## Adjusting the biaxial strain in the (001) plane to obtain a chosen volume per atom for SrTaNO2 (I4/mcm)

To find the biaxial strain in the (001) plane at which SrTaNO2 (I4/mcm) has a volume per atom of 13.20 Å³, within 0.05 Å³, a series of PET-MAD-S 1.6 calculations was run in UPET 0.3.1. Runs can be performed at -2.4, -1.2, 0, +1.2 and +2.4 %, and at no settings in between.

We start at 0 %, where the calculation yields 12.96 Å³. At this point the result is too low. It is known that stretching a crystal usually gives it more volume. This points the search toward +1.2 %, where the value is 13.20 Å³. The result lies within the tolerance, and the search is complete after two runs.